### Going through crystals that contain zinc to match a minimum direct gap

Here we have 8 crystals that contain zinc, and we want the one whose minimum direct gap is 1.920 eV, give or take 0.060 eV. The minimum direct gap of each candidate gets calculated with r2SCAN in GPAW 26.7.0, one after the other.

Here is the formation energy for every candidate, taken from earlier calculations:

| candidate | formation energy (eV/atom) |
|---|---|
| ZnCd2SeS2 (P3m1) | −0.7993 |
| ZnAlSbS (R3m) | −0.5643 |
| Zn6Se5S (Cm) | −0.8736 |
| MgZn3S4 (Pm) | −1.1618 |
| HgZnTe2 (R3m) | −0.3770 |
| ZnSiP2 (I-42d) | −0.4082 |
| NaZnAs (half-Heusler) | −0.3925 |
| Zn3SnSe2S2 (Cmm2) | −0.6655 |

Here is what guides the choice: among crystals that contain zinc, a higher formation energy mostly goes with a smaller minimum direct gap, going by earlier results.

Our first calculation is for Zn3SnSe2S2, which comes to 1.833 eV. Below the target. Next is ZnCd2SeS2, whose formation energy is lower at −0.7993 eV/atom, giving 1.119 eV. So ZnCd2SeS2 is a step the wrong way, which tells us there's more to this than the formation energy. To raise the result, we look for a crystal with a lower formation energy. MgZn3S4, at −1.1618 eV/atom, gives 2.957 eV. A linear estimate from the last two results suggests a formation energy of roughly −0.9573 eV/atom. The nearest remaining candidate is Zn6Se5S, with −0.8736 eV/atom, and it gives 1.925 eV. So the search is over, since this crystal is the one being looked for.